Which of 12 crystals of four elements has a band gap of 3.760 eV, within 0.100 eV? We calculate the band gap one candidate at a time with HSE06 in VASP. Before these calculations, the crystal structures were relaxed with r2SCAN. For guidance, the known mean atomic mass of every candidate is listed here.

| candidate | mean atomic mass (u) |
|---|---|
| CuAgC4N6 (Amm2) | 25.29 |
| In4BiSbP2 (Pm) | 106.50 |
| In2CdSnP4 (I-42m) | 73.08 |
| La2MgTiO6 (P4/mmm) | 44.60 |
| CdAu2GeTe4 (Amm2) | 136.17 |
| Al4GaIn3N8 (Cm) | 39.64 |
| Zn2Cd2TeS3 (P3m1) | 72.42 |
| AlGaBP3 (P3m1) | 33.41 |
| Be2GeSnSb4 (I-4) | 87.05 |
| ZnBePb2As4 (P1) | 98.56 |
| Ba2TaAsO6 (Fm-3m) | 62.65 |
| TiTaPb2O6 (P4/mmm) | 73.92 |

Among crystals of four elements, a higher mean atomic mass has mostly gone with a smaller band gap in earlier results, and the search uses this as a guide.

Starting from In2CdSnP4, the calculated band gap is 1.277 eV. Since the result falls short, the next pick has a lower mean atomic mass: CuAgC4N6 at 25.29 u, yielding 3.733 eV. This crystal is the one sought, so the search ends after two runs.